Search over the biaxial strain in the (001) plane for a specified density in VWSi2Ge2 (P4/mmm)

The aim here is to find the biaxial strain in the (001) plane at which VWSi2Ge2 (P4/mmm) has a density of 8.44 g/cm³, within 0.03 g/cm³, using optB88-vdW calculations in CP2K. The workflow supports runs at the following settings only: -2, -1, 0, +1 and +2 %.

The first run, at 0 %, gives 8.30 g/cm³.

Because stretching a crystal usually lowers its density and the current value is too low, the workflow selects -1 % as the next setting. It returns 8.44 g/cm³. This meets the target of 8.44 g/cm³ within the tolerance, which concludes the search.